At which pressure does LiGe2BiO6 (P4/mmm) have a minimum direct gap of 2.078 eV, within 0.040 eV? To be answered by PBE calculations in the unnamed code. Runs are available only at 0, 3, 6, 9 and 12 GPa.

At 0 GPa: 1.685 eV. Result of the first run is below the target. That run already sat at the limit of the range, so the search can only move one way. 6 GPa gives 2.105 eV.

This is within the tolerance around the target of 2.078 eV, so the search ends here after two runs. For reference: 2.078 eV exactly at about 5.61 GPa (interpolated).